Among 9 films that contain indium, which reaches an ionisation energy of 5.079 eV to within 0.040 eV? Quantum ESPRESSO calculations with PBE, one candidate at a time, will tell. The candidates and their band gaps, as obtained in earlier calculations:

| candidate | crystal structure | film | band gap (eV) |
|---|---|---|---|
| AlGaInN3(11-20) | P3m1 | 6.6 Å | 1.1 |
| GaIn2AsP2(100) | Imm2 | 4.2 Å | 1.8 |
| GaIn4As5(100) | Imm2 | 6.5 Å | 0.5 |
| AlIn2Cu3O6(010) | C2/m | 9.6 Å | 0.3 |
| InSb(10-10) | wurtzite | 16.2 Å | 0.3 |
| In2B2SbP3(11-20) | – | 7 Å, Sb at the surface | 0.4 |
| ScInO3(100) | C2/m | 17.3 Å | 2.4 |
| GaInBi2(11-20) | P3m1 | 7.0 Å | 0.4 |
| Al2InSb3(11-20) | P3m1 | 4.5 Å | 1.3 |

Among films that contain indium, a larger band gap has mostly gone with a higher ionisation energy in earlier results, and the search uses this.

The first candidate is In2B2SbP3(11-20), with an ionisation energy of 4.609 eV. The result is below the target. We move to a larger band gap and take AlGaInN3(11-20) (1.1 eV), which gives 5.409 eV. Above the target. Next is GaIn4As5(100), whose band gap is smaller at 0.5 eV, with a result of 4.924 eV. Outcome after three runs: no hit. The expected range for the band gap is 0.5 eV to 1.1 eV, and no candidate left untried lies in it. The value for GaIn4As5(100) came closest, at 4.924 eV.